## TiAl4Mo (Amm2): control of the density by variation of the biaxial strain in the (010) plane

Runs at different values of the biaxial strain in the (010) plane were performed with PET-OMat-S in UPET 0.3.1 in order to bring the density of TiAl4Mo (Amm2) to 4.486 g/cm³, within 0.007 g/cm³. Runs are possible at -2, -1, 0, +1 and +2 % only, and no other settings were considered.

A first run at +2 % gives 4.414 g/cm³.
The last value was found to be too low. This points to the side of 0 %, because stretching a crystal usually lowers its density, and a value of 4.485 g/cm³ was obtained with that setting.
This result meets the target within the tolerance. The search was accordingly concluded, two runs having been made in all.